## Finding a target elastic constant C44 among crystals that contain cadmium

Task: which of 11 crystals that contain cadmium has an elastic constant C44 of 10.9 GPa, within 0.6 GPa? We calculate the elastic constant C44 with PBE in the unnamed plane-wave code, one candidate at a time. We already know the volume per atom of every candidate from earlier calculations:

```
candidate          volume per atom (Å³)
CdHg2Se3 (P3m1)                  30.364
CdHg2S3 (P3m1)                   26.602
ZnCdTe2 (R3m)                    32.803
CdHg2Te3 (P3m1)                  36.635
Cd3TeS2 (I-4m2)                  29.150
ZnCd2Se2S (I-4m2)                26.345
Cd3Hg2Se2S3 (R3m)                27.822
HfCd2SnO6 (R3)                   12.989
ZnCd3Se4 (P-43m)                 28.067
ZnCd2Ag (Heusler)                19.077
YCd4BiO4 (P4/mmm)                19.015
```

This rule holds for crystals that contain cadmium in earlier results: if the volume per atom is larger, the elastic constant C44 is mostly lower. It guides the search.

Candidate 1 is Cd3TeS2. We get an elastic constant C44 of 20.7 GPa. The result is too high, so we go to a larger volume per atom. The next candidate is CdHg2Se3 (volume per atom 30.364 Å³). We get 12.1 GPa. The result is too high. Next comes a crystal with a larger volume per atom. We take ZnCdTe2 (32.803 Å³) and get 14.9 GPa. The rule of thumb fails for ZnCdTe2. Its result moved away from the target. So the volume per atom alone does not decide it. We go on. Since the value is too high, the next candidate is CdHg2Te3, with a larger volume per atom of 36.635 Å³. Its result is 11.1 GPa. This is the crystal we were looking for.